Which of 15 crystals of space group P-42m has a minimum optical phonon frequency of 142 cm⁻¹, within 6 cm⁻¹? To find out, the minimum optical phonon frequency is calculated with PET-OMat-S in UPET, one candidate at a time. What earlier calculations tell us about the bulk modulus of the candidates is summarised in this table.

| candidate | bulk modulus (GPa) |
|---|---|
| MgCdCu4Sn2S8 | 63.19 |
| Al5Ga2InN8 | 175.10 |
| NaLi2ZrCuSe4 | 24.89 |
| B4As2PN | 164.39 |
| Mn3ZnF8 | 86.74 |
| Al4SbAs2P | 64.06 |
| YAlGa2N4 | 146.62 |
| Al2GaInN4 | 164.54 |
| In4SbAs2P | 46.12 |
| Zn2CdHgS4 | 59.19 |
| YAl2InN4 | 144.65 |
| GeSnC6 | 217.11 |
| Cu2AuAsS4 | 70.21 |
| NaLi2HfCuSe4 | 24.79 |
| Ga2FeS4 | 48.39 |

For crystals of space group P-42m, previous calculations show that those with a higher bulk modulus usually also have a higher minimum optical phonon frequency, and the search makes use of this trend.

First in line is NaLi2HfCuSe4, with a calculated minimum optical phonon frequency of 62 cm⁻¹. The result falls short, which calls for a crystal with a higher bulk modulus. The choice falls on Mn3ZnF8, at 86.74 GPa, and the calculation gives 33 cm⁻¹. With Mn3ZnF8, the value went the wrong way, which shows that the bulk modulus is not the only thing that matters. Even so, the search carries on. Being too low, the result points towards a higher bulk modulus, so GeSnC6 is tried next. Its bulk modulus is 217.11 GPa, and it yields 187 cm⁻¹. Joining the last two results with a straight line points to a bulk modulus of about 179.01 GPa. Among those still untried, Al5Ga2InN8 (175.10 GPa) is nearest, and its result is 139 cm⁻¹. That falls inside the tolerance, so this is the crystal the search set out to find.